Selecting from crystals of space group R-3c a crystal with a wanted volume per atom

Which of these 11 crystals of space group R-3c reaches a volume per atom of 20.36 Å³, within 0.60 Å³? Candidates are calculated singly with PBE in VASP. Each candidate's mean atomic mass is available from the start:

| candidate | mean atomic mass (u) |
|---|---|
| Ca2Sb3 | 89.1 |
| Sr3O2 | 59.0 |
| Be3C2 | 10.2 |
| In3F2 | 76.5 |
| Ga3N2 | 47.4 |
| As3P2 | 57.3 |
| LiNbO3 | 29.6 |
| Zn2Sb3 | 99.2 |
| As3Se2 | 76.5 |
| Ga2Si3 | 44.7 |
| Ta3Se | 155.5 |

Guide: in earlier results for crystals of space group R-3c, the volume per atom is mostly larger where the mean atomic mass is higher.

Calculating In3F2 first yields a volume per atom of 22.52 Å³. The result is above the target, so we move to a lower mean atomic mass and take Sr3O2, at 59.0 u. Result: 22.56 Å³. The value for Sr3O2 is further off than before, against the rule of thumb. Mean atomic mass is not all that matters, and the search continues. To bring the value down, we choose a lower mean atomic mass. Ga3N2 has 47.4 u and gives 16.43 Å³. A straight line through the last two results puts the target at a mean atomic mass of about 54.8 u. Of the crystals left, As3P2 comes nearest (57.3 u), and it gives 20.40 Å³. Its value matches 20.36 Å³ within the tolerance, so this is the crystal looked for.